Locating a target minimum direct gap within crystals of space group Cmc2_1

Among 13 crystals of space group Cmc2_1, a crystal with a minimum direct gap of 1.80 eV (tolerance 0.20 eV) is sought. Each candidate is calculated separately with LDA in VASP.

The candidates and their volume per atom, as obtained in earlier calculations:

```
candidate   volume per atom (Å³)
LiSi2N3                     9.53
GaInTe3                    30.44
K2Se3                      27.34
GaInS3                     21.38
Si2N2O                     11.83
LaSbO4                     13.26
LaTaO4                     13.17
GaInO3                     11.91
Si3GeC2                    13.01
Ba2InSbSe5                 28.57
Li2SiO3                     9.41
LuTaO4                     12.65
CsHgSbSe3                  29.75
```

Earlier results for crystals of space group Cmc2_1 show that those with a larger volume per atom mostly have a smaller minimum direct gap. This guides the choice of candidates. For LuTaO4, the first crystal calculated, the minimum direct gap comes out as 3.71 eV. The value is too high. GaInS3, with its larger volume per atom of 21.38 Å³, is calculated next and yields 1.80 eV. GaInS3 meets the target with 1.80 eV. The search required two runs.